Calculations with rev-vdW-DF2 in CP2K, performed for one candidate at a time, were used to find which of 8 crystals of four elements has a minimum direct gap of 1.42 eV, within 0.07 eV. The crystal structures used here had previously been relaxed with PBE. For every candidate, the mean atomic mass is available beforehand, as listed below.

```
candidate,mean atomic mass (u)
ScInBN3 (P-3m1),35.43
ScAlInN3 (P-3m1),38.13
Sc4Ga3BN8 (Pm),31.99
MgGe2PbN4 (Cm),54.10
Al4Ga3BN8 (Pm),27.50
AlGa2BN4 (Cm),29.16
LaScAl2O6 (P4/mmm),33.38
Ga3BSb4N8 (Pm),51.19
```

Earlier results for crystals of four elements show that those with a higher mean atomic mass mostly have a smaller minimum direct gap, and this trend guided the choice of candidates. The first candidate, Ga3BSb4N8, gives a minimum direct gap of 0.70 eV. Being too low, the value calls for a lower mean atomic mass. For ScAlInN3, with 38.13 u, the result is 1.43 eV. The search among crystals stopped here, with the sought crystal identified after two runs.